The aim was to find the pressure for which the minimum direct gap of Mg2SiSnN4 (I-4) equals 2.56 eV to within 0.01 eV. To this end, PBEsol+D3(BJ) calculations were run with SIESTA. Prior to these calculations, the structures were relaxed with PBEsol. Calculations can be performed only at the following settings: 0, 2, 4 and 8 GPa.

At 8 GPa, a value of 2.85 eV was obtained in the first run. A value above the target was obtained in the first run, which used a setting at one end of the range. The search is therefore continued on the one remaining side, with 2 GPa. The result is 2.64 eV. The last two results, joined by a straight line, place the target at about −0.3 GPa. At 0 GPa, the nearest setting available, 2.56 eV was obtained. This lies within the tolerance, and the search is ended.